Search over pressure for a chosen lattice parameter c of K4VBiCl12 (R-3m)

This section searches for the pressure at which K4VBiCl12 (R-3m) has a lattice parameter c of 33.181 Å, within 0.100 Å. The runs use r2SCAN in VASP. At present, the runs are limited to 0, 1.5, 3 and 6 GPa.

At 0 GPa, the starting run gives 34.508 Å. So far the result is too high, and pressure usually shortens the lattice parameters. This points to 1.5 GPa as the next setting. It gives 33.749 Å. By a linear estimate from the last two runs, the target lies at about 2.6 GPa. Running at 3 GPa, the nearest available setting, gives 33.118 Å. This is within the tolerance, so the search ends here.

All runs from the description above are collected here in the order of execution.

| pressure (GPa) | c (Å) |
|---|---|
| 0 | 34.508 |
| 1.5 | 33.749 |
| 3 | 33.118 |